Question: at which biaxial strain in the (0001) plane does the lattice thermal conductivity at 300 K of GaCuO2 (R-3m) reach 18.2 W/(m K), within 0.3 W/(m K)? The answer is obtained from PET-OMAD-S calculations in UPET 0.3.1. Calculations are available only at -1, 0, +1 and +2 %.

The first run, at 0 %, gives 15.8 W/(m K). Below target, direction unknown. A second run at −1 % gives 18.1 W/(m K). This satisfies the tolerance for the target value 18.2 W/(m K), and the search ends after two runs.